Which of 9 point defects in crystals that contain sulfur has a change in volume per atom of −1.74 %, within 0.10 %? We answer this one candidate at a time. Each calculation uses SevenNet-0 in SevenNet.

The distance to the site's neighbours of every candidate is known from earlier calculations. It is shown below.

| candidate | crystal structure | defect | mean distance to neighbours (Å) |
|---|---|---|---|
| ZnCd2TeSeS | Pmm2 | N-doped, cell of 24 atoms | 2.11 |
| Mg3Se2S | P-3m1 | 8.33% Al | 2.64 |
| AlGaIn2S6 | R3 | Mo-doped, cell of 30 atoms | 2.49 |
| CuS | P4_2/mmc | Li-doped, cell of 32 atoms | 2.45 |
| ZnCd5SeS5 | P3m1 | In-doped, cell of 48 atoms | 2.53 |
| ReTeS | F-43m | 25% As | 2.48 |
| Ag2HgSiS4 | I-42m | Ga-doped, cell of 32 atoms | 2.43 |
| Cd3TeSeS | P3m1 | Bi-doped, −1.5% biaxial strain in the (0001) plane, cell of 24 atoms | 2.80 |
| MnS | R-3m | Sb-doped, cell of 28 atoms | 2.78 |

For point defects in crystals that contain sulfur, distances to the site's neighbours and changes in volume per atom mostly rise together in earlier results. So a larger distance to the site's neighbours points to a larger change in volume per atom. The choice follows this rule.

We start with ReTeS with 25% As. The result is 0.11 %.

This is too high. So a crystal with a smaller distance to the site's neighbours comes next. That is Ga-doped Ag2HgSiS4, with a distance to the site's neighbours of 2.43 Å. It gives −1.72 %.

That is the crystal we wanted. The search took two runs.